Let's find which of 13 crystals that contain scandium reaches an elastic constant C44 of 82.13 GPa, within 4.00 GPa. The elastic constant C44 of each candidate comes from PET-OMAD-S in UPET, one at a time.

The table below lists the formation energy for every candidate, taken from earlier calculations.

```
candidate,formation energy (eV/atom)
Sc2CuSnN4 (P-6m2),-0.610
ScTi6W (P-6m2),0.115
YScIn2N4 (R-3m),-0.892
ScHfRu2 (P4/mmm),-0.692
YSc4N5 (R-3m),-2.025
YSc2GaN4 (R3m),-1.505
MgSc3B8 (P6/mmm),-0.697
Sc3GaInN5 (R3m),-1.228
YSc2GaN4 (I4/mmm),-1.450
Sc3InN4 (Pm-3m),-1.476
Sc2Ir (I4/mcm),-0.774
Y6ScGaN8 (R-3m),-1.648
Sc2ZnGa (P4/mmm),-0.550
```

Earlier results for crystals that contain scandium show that those with a higher formation energy mostly have a lower elastic constant C44. That gives us a way to choose the next candidate.

Let's begin with Sc2ZnGa. Its elastic constant C44 is 74.52 GPa. The value is below the target, so we move to ScHfRu2, with its lower formation energy of -0.692 eV/atom. It gives 53.90 GPa. Against what the rule of thumb suggests, ScHfRu2 takes us further from the target, which shows the formation energy isn't the whole story. We're under the target, so the next candidate should have a lower formation energy. Sc3GaInN5 has -1.228 eV/atom, and it comes out at 79.61 GPa. That is within the tolerance, so this crystal is the one we were looking for, found after three runs.